We sought the crystal among 12 crystals that contain sulfur whose formation energy is -0.40 eV/atom, within 0.05 eV/atom. The formation energy was calculated for one candidate at a time with PBEsol in GPAW 26.7.0. Each candidate is listed below with its known mean atomic mass.

| candidate | structure | mean atomic mass (u) |
|---|---|---|
| Mg6TeSeS4 | P3m1 | 40 |
| ZnIn2S4 | I-4 | 60 |
| KCrSbAsS7 | P1 | 47 |
| AlGaAg2S4 | Ama2 | 55 |
| Cd3Hg5S8 | P3m1 | 100 |
| Mg3Te2S | P-3m1 | 60 |
| Zn3PtSiS2 | R-3m | 69 |
| LaLuGa2S6 | P4/mmm | 65 |
| ScCuS2 | I-42d | 43 |
| Cu2Pt2TeS3 | I4/mmm | 93 |
| Ga2Ag2Te2SeS | P3m1 | 90 |
| GaIn2FeS6 | P-6m2 | 55 |

Earlier results for crystals that contain sulfur show that those with a higher mean atomic mass mostly have a higher formation energy. This trend guides the choice of candidates.

We started with Cu2Pt2TeS3, which gave -0.05 eV/atom.

The value was too high. The next candidate, Zn3PtSiS2, has a lower mean atomic mass of 69 u, and it gave 0.11 eV/atom.

For Zn3PtSiS2, the result went in the wrong direction. The mean atomic mass alone therefore does not settle the outcome. With the result above the target, we turned to KCrSbAsS7, whose mean atomic mass of 47 u is lower. It yielded -0.38 eV/atom.

It is therefore the crystal that was looked for. The search required three runs.